### The band gap of In2SeS (R3m) as a function of number of layers: locating the target

For In2SeS (R3m), we are looking for the number of layers that gives a band gap of 1.64 eV within 0.04 eV. Each run is an r2SCAN+D4 calculation in the unnamed plane-wave code. The available settings are 1, 2, 3 and 4 layers, and nothing in between can be run.

First up is the run at 3 layers, which gives 1.39 eV. This falls short of the target, and a single run gives no direction, so we added a run at 4 layers. The result is 1.28 eV. That step went the wrong way, so we crossed to the other side, at 2 layers. It gives 1.63 eV. This is close enough to the target of 1.64 eV, and we stop after three runs.